Selection of films with (111) faces by electron affinity

The aim is to identify, among 9 films with (111) faces, a crystal whose electron affinity is 4.05 eV within 0.10 eV. Calculations with LDA in GPAW are performed on one candidate at a time.

The table below lists the band gap of every candidate, taken from earlier calculations.

```
candidate,crystal structure,film,band gap (eV)
CsLiGeCl6(111),–,"11 Å, Li at the surface",1.738
C(111),diamond,"6.2 Å, H-capped",2.897
Ag6SO2(111),–,"8 Å, S at the surface",1.003
SnF2(111),fluorite,16.7 Å,3.013
Cs2TeCl6(111),Fm-3m,5.8 Å,2.521
Ge(111),diamond,"13.0 Å, H-capped",0.360
Ag6SeO2(111),–,"8 Å, Se at the surface",0.962
Si(111),diamond,"12.6 Å, H-capped",0.848
K2Se(111),antifluorite,12.9 Å,2.045
```

The choice of candidates rests on earlier findings for films with (111) faces, according to which their band gaps and electron affinities mostly vary in opposite directions.

The initial candidate, SnF2(111), gives a value of 2.60 eV. As the result is too low, K2Se(111) is chosen next, its band gap of 2.045 eV being smaller. It produces 1.56 eV. The calculation for K2Se(111) departs from the target rather than approaching it. This indicates that other factors besides the band gap play a part. The search goes on. As the result is too low, Ge(111) is chosen next, its band gap of 0.360 eV being smaller. It produces 4.15 eV. This crystal thus satisfies the condition of the search, which ends here.